Finding the pressure that gives AlB3N4 (Imm2) a chosen lattice parameter b

Our goal: tune the pressure until the lattice parameter b of AlB3N4 (Imm2) comes to 12.117 Å, to within 0.050 Å. Each run is an rVV10 calculation done in the unnamed plane-wave code. The list of possible settings is short: 0, 1, 2 and 4 GPa. Nothing outside that list can be run.

A first run at 1 GPa gives 12.808 Å. The result is too high. It helps to recall that pressure usually shortens the lattice parameters. Following that, we try 2 GPa, which gives 12.540 Å.

If we draw a straight line through the last two points, it hits the target near 3.6 GPa. So we run at 4 GPa, the closest available setting, and get 12.132 Å. That is within the tolerance, and the search stops after three runs.

Here are all the runs described above, in the order they were made.

```
pressure (GPa),b (Å)
1,12.808
2,12.540
4,12.132
```